The task: find, among 13 crystals of space group Amm2, a crystal whose formation energy is -2.02 eV/atom, within 0.10 eV/atom. Each candidate gets its own PBEsol calculation in the unnamed code. We already know the mean nearest-neighbour distance of each candidate from previous calculations. The values are as follows.

```
candidate     mean nearest-neighbour distance (Å)
Ti5VO10                                     1.915
AlInB2P4                                    2.132
Ga4SiSnO10                                  1.870
Ta2WMoC4                                    2.190
ZrSnPb2O6                                   2.101
ScPb2SbO6                                   2.079
Sr2HfTiO6                                   2.062
Al3NiCuRh                                   2.446
Mg5ZnO6                                     2.010
Zn7CuO8                                     1.957
In3Ni5AgAu7                                 2.639
Ti3Nb3Si4                                   2.498
Au4SiPbSb2P2                                2.417
```

The choice follows a trend seen in earlier results for crystals of space group Amm2. Those with a larger mean nearest-neighbour distance mostly have a higher formation energy.

We start with Al3NiCuRh, whose formation energy comes out at -0.50 eV/atom.

Too high. A smaller mean nearest-neighbour distance should help, so we try AlInB2P4 (2.132 Å) and get -0.09 eV/atom.

Contrary to the rule of thumb, AlInB2P4 takes us further from the target. Clearly, the mean nearest-neighbour distance is not all that counts. Since the value lies above the target, we move to a smaller mean nearest-neighbour distance and take Ga4SiSnO10, at 1.870 Å. It yields -1.98 eV/atom.

With this crystal the search is complete after three runs, since it is the one we are looking for.